## Screening crystals that contain aluminium for a target net spin moment per atom

Aim: find among 9 crystals that contain aluminium one whose net spin moment per atom is 0.96 μB, within 0.03 μB. Candidates are run one by one with MS2 in VASP 6.6.1. The crystal structures had been relaxed beforehand with PBE. For each candidate, the density of states near the Fermi level from previous calculations is listed below.

| candidate | structure | DOS within 0.2 eV of the Fermi level (states/eV per atom) |
|---|---|---|
| AlCo2Ag | P-6m2 | 0.509 |
| AlCo | R-3m | 0.612 |
| MnAlNiSn | F-43m | 0.518 |
| AlCo2Cu | P-6m2 | 0.440 |
| AlCo2Ni | P-6m2 | 0.700 |
| NdAlGe | I4_1md | 0.865 |
| Al2CoCu2 | R3m | 0.511 |
| Al2CoNi | P4/mmm | 0.274 |
| Al5CoAg2 | P-3m1 | 0.388 |

For crystals that contain aluminium, earlier data show a larger net spin moment per atom mostly accompanying a higher density of states near the Fermi level. That trend informs which candidate comes next.

The calculation for AlCo2Cu, the first candidate, gives 0.71 μB. Too low. Moving to a higher density of states near the Fermi level, we try MnAlNiSn (0.518 states/eV per atom), which gives 0.96 μB. This crystal is the one sought, and the search ends.